The question here is which strain along [010] under uniaxial stress gives Ti2NbVO8 (Cmm2) a volume per atom of 11.02 Å³, within 0.02 Å³. We calculate the volume per atom with PBE, using Quantum ESPRESSO 7.5. The calculations are possible at 0, +1.2, +2.4 and +3.6 % and at no other setting.

We begin with a run at 0 %, which gives 10.92 Å³. So far the result is too low. We know that stretching a crystal usually gives it more volume. This points to +1.2 %, which yields 11.03 Å³. The result falls within the tolerance, so no further run is needed. Interpolation between the runs places the exact value of 11.02 Å³ at about +1.09 %.